We set out to find which of 11 crystals that contain gallium has an effective hole mass of 0.09 mₑ, within 0.02 mₑ, calculating the effective hole mass with mBJ in VASP for one candidate at a time. The geometries entering these calculations come from an earlier relaxation with r2SCAN. The band gap of each candidate is known from earlier calculations and is listed in the table below.

| candidate | band gap (eV) |
|---|---|
| Ga2AsP (Pmn2_1) | 2.049 |
| Al2Ga2PN3 (Pm) | 1.036 |
| Ga3In4Sb4As3 (Cm) | 0.421 |
| Al2Ga2SbAs2P (Aem2) | 1.432 |
| GaIn5As6 (P31m) | 0.665 |
| Al4Ga2As3P3 (Pm) | 2.033 |
| Al2GaSb2As (Imm2) | 1.147 |
| AlGaIn2Sb4 (P-4m2) | 0.719 |
| Sc2AlGaSe6 (Cm) | 0.854 |
| AlGaCu2Te2Se2 (C2) | 1.211 |
| GaIn4Sb5 (I-4) | 0.370 |

For crystals that contain gallium, previous results indicate that the effective hole mass tends to be larger where the band gap is larger, and the choice of the next candidate followed this trend. We began with Al2Ga2PN3 and obtained an effective hole mass of 0.49 mₑ. With the value above the target, we moved to GaIn4Sb5, whose band gap of 0.370 eV is smaller, and found 0.06 mₑ. The last two results, joined by a straight line, suggest a band gap of about 0.416 eV. The nearest remaining candidate is Ga3In4Sb4As3 (0.421 eV), for which we found 0.09 mₑ. The search therefore stopped with this crystal as the one being looked for.